Goal: a volume per atom of 12.20 Å³ for Y3Al3In2N8 (Cm), within 0.02 Å³, by adjusting the share of Al replaced by Ga. Calculations: PBEsol, the unnamed code. I have 0, 33.3, 66.7 and 100 % to choose from when setting up runs, and nothing in between.

The first run, at 33.3 %, gives 11.91 Å³. That is too low, and one run does not show which way to go, so I tried 66.7 %. It gives 12.05 Å³.

Still short of the target in the same direction. At 100 % the result is 12.20 Å³. This lies within the tolerance, which ends the search after three runs.